A screen of films that contain aluminium for a target minimum direct gap

We searched 9 films that contain aluminium for a minimum direct gap of 1.0 eV (within 0.1 eV). The minimum direct gap of each candidate was computed in turn with PBE in VASP 6.6.1.

The following table collects the mean nearest-neighbour distance for each candidate, as obtained in earlier calculations.

| candidate | crystal structure | film | mean nearest-neighbour distance (Å) |
|---|---|---|---|
| AlInBi2(11-20) | R-3m | 4.3 Å | 2.834 |
| Al3Ga2As5(100) | Imm2 | 8.1 Å | 2.462 |
| Al2In3Sb3As2(100) | Imm2 | 6.7 Å | 2.669 |
| Al5As2N3(100) | I-4m2 | 3.5 Å | 1.996 |
| NbAlO4(100) | C2/m | 11.7 Å | 1.871 |
| AlIn2As3(100) | I-4m2 | 8.5 Å | 2.568 |
| Al4GaP5(11-20) | R3m | 7.8 Å | 2.348 |
| AlGaInSb3(11-20) | P3m1 | 9.0 Å | 2.713 |
| Sc3AlIn2N6(100) | C2/m | 20.3 Å | 2.178 |

In earlier results for films that contain aluminium, candidates with a larger mean nearest-neighbour distance mostly had a smaller minimum direct gap, so we let the mean nearest-neighbour distance steer the search.

1. The first candidate is Sc3AlIn2N6(100), with a minimum direct gap of 1.7 eV.
2. Since the value is too high, the next candidate should have a larger mean nearest-neighbour distance. We chose Al4GaP5(11-20), with 2.348 Å, and found 1.6 eV.
3. This is too high, so we turn to a crystal with a larger mean nearest-neighbour distance: AlIn2As3(100), whose mean nearest-neighbour distance is 2.568 Å. It gives 1.0 eV.

This is close enough to 1.0 eV to satisfy the tolerance, and we take this crystal as the result.